Sought here is the strain along [010] under uniaxial stress at which Si5GeN8 (Pm) attains a band gap of 5.434 eV, within 0.020 eV, as calculated with HSE06@PBE in GPAW 26.7.0. All calculations use structures relaxed beforehand with PBE. For this search, the permitted settings are -1, 0, +1 and +2 % and no others.

At −1 %, the first run gives 5.557 eV.

A value that is too high, from a first run at an extreme setting, leaves settings on one side only. Next in line was 0 %, which gave 5.436 eV. With 5.436 eV at 0 %, the target of 5.434 eV is met after two runs.